Calculations with r2SCAN in the unnamed code, carried out for one candidate at a time, are used to find which of 8 crystals of 5 elements has a bulk modulus of 61.7 GPa within 3.0 GPa. From earlier calculations, the candidates have the following values of volume per atom.

| candidate | structure | volume per atom (Å³) |
|---|---|---|
| ZnCdSn2As2P2 | P1 | 25.355 |
| Ba4I2BrClF4 | I4mm | 27.623 |
| Al2B4Sb2AsP3 | Cm | 17.168 |
| Ga2CuAgTe3Se | P1 | 27.485 |
| Ga2CuAgTe2Se2 | C2 | 26.074 |
| Mg2ZnCd2HgTe6 | C2 | 33.593 |
| ZrHfTiGeO8 | I-4 | 10.542 |
| Al2GaInB2Sb6 | C2 | 26.212 |

Earlier results for crystals of 5 elements show that those with a larger volume per atom mostly have a lower bulk modulus. This trend guides the choice of candidates.

Calculated first, Ga2CuAgTe3Se has a bulk modulus of 53.0 GPa. This is too low, so a crystal with a smaller volume per atom is taken next: Al2GaInB2Sb6, whose volume per atom is 26.212 Å³. It gives 61.8 GPa. With its result inside the tolerance, this crystal is the one sought, and no further candidates are examined.